The search covers 13 crystals of space group P4mm that contain platinum for a density of states near the Fermi level of 0.969 states/eV per atom ± 0.040 states/eV per atom. Each candidate is calculated separately with PBEsol in GPAW. Crystal structures were relaxed beforehand with PBE.

The table gives the known mean atomic mass of every candidate.

```
candidate    mean atomic mass (u)
MnCoNiPt                       92
MnFeCo3Pt3                    109
Pd3PtSi4                       78
FeNiPtMo                      101
Ni3PtSi4                       60
TaCoPtRu                      134
MnFe4Ni3Pt2                    84
MnPdPt2                       138
CoNiPdPt                      105
TaFeNiPt                      123
CrFeNiPt                       90
FeNi4Pd2Pt                     87
Al3CoPtRu                      73
```

The choice is guided by earlier results for crystals of space group P4mm that contain platinum: where the mean atomic mass is higher, the density of states near the Fermi level is mostly higher as well. The first candidate is TaCoPtRu, with a density of states near the Fermi level of 1.033 states/eV per atom. The value is too high. TaFeNiPt, whose mean atomic mass is lower at 123 u, gives 0.957 states/eV per atom. With this result inside the tolerance, this crystal is the answer. The search ends.